We calculate the net spin moment per atom of 9 crystals that contain tin one by one with LDA in VASP until one lands within 0.030 μB of 0.657 μB. These calculations use structures previously relaxed with PBE.

Earlier calculations supply the density of states near the Fermi level for every candidate. The table collects these values.

```
candidate,DOS within 0.2 eV of the Fermi level (states/eV per atom)
Ni3Sn (R-3m),1.524
Mn3Co3Sn2 (Amm2),1.363
Mn2FeSnC (P4/mmm),1.034
Co2NiSn2S2 (C2/m),0.853
VCo2Sn (Heusler),1.362
Mn3Al3IrSn (P-6m2),0.709
Ga2Co3Sn2 (Cm),0.960
La2CoSnO6 (Fm-3m),0.196
RuSnPb2O6 (P4/mmm),0.417
```

Among crystals that contain tin, those with a higher density of states near the Fermi level mostly have a larger net spin moment per atom, according to earlier results. We use this to choose the next candidate. The first candidate is Mn3Co3Sn2, with a net spin moment per atom of 1.223 μB. To bring the value down, we pick a crystal with a lower density of states near the Fermi level, Mn3Al3IrSn at 0.709 states/eV per atom. It gives 0.648 μB. That result matches the target within the tolerance, and this crystal is the one the search looks for.